Searching crystals that contain tungsten for a target minimum direct gap

Using rev-vdW-DF2 in Quantum ESPRESSO, we calculate the minimum direct gap of 15 crystals that contain tungsten one by one until we find a value within 0.05 eV of 0.84 eV. Previous calculations provide the volume per atom for every candidate:

| candidate | volume per atom (Å³) |
|---|---|
| W2SeS3 (Cm) | 18.631 |
| WMoSe4 (Pmma) | 20.598 |
| W2Mo2SeS7 (P3m1) | 18.260 |
| WTe2 (R3m) | 25.837 |
| WS2 (R3m) | 17.966 |
| WS3 (P4/ncc) | 24.234 |
| WMoSe4 (P-3m1) | 20.609 |
| WO2F2 (Cmcm) | 13.046 |
| WMoS4 (P-6m2) | 17.991 |
| WSeS (R3m) | 19.339 |
| W3MoS8 (P-6m2) | 17.969 |
| NbReW2Te8 (Pmm2) | 25.858 |
| W3MoTe2Se6 (P-6m2) | 21.858 |
| NbReW2S8 (Pmm2) | 18.134 |
| W4Te2Se3S3 (P3m1) | 20.739 |

Among crystals that contain tungsten, a larger volume per atom has mostly gone with a smaller minimum direct gap in earlier results, and this guides which candidate to try next.

Run 1: W3MoTe2Se6, giving 0.53 eV. To bring the value up toward the target, we try a smaller volume per atom. WMoSe4 (Pmma), at 20.598 Å³, gives 1.13 eV. A straight line through the last two results suggests a volume per atom near 21.207 Å³. W4Te2Se3S3, at 20.739 Å³, is the nearest remaining candidate and yields 0.86 eV. This is close enough to the target, and the search among the candidates ends here after three runs.